Finding the pressure that gives Hf2Ag (I4/mmm) the wanted volume per atom

At what pressure does Hf2Ag (I4/mmm) reach a volume per atom of 19.601 Å³, within 0.040 Å³? To find out, I run calculations with PBEsol in VASP. The setup allows runs at 0, 1.5, 3 and 6 GPa, with no settings in between or beyond these.

The first run, at 3 GPa, gives 19.382 Å³.
The value so far is too low. Since pressure lowers the volume per atom, the next run moves to 1.5 GPa, which gives 19.598 Å³.
That is close enough to the target of 19.601 Å³, and the search stops after two runs.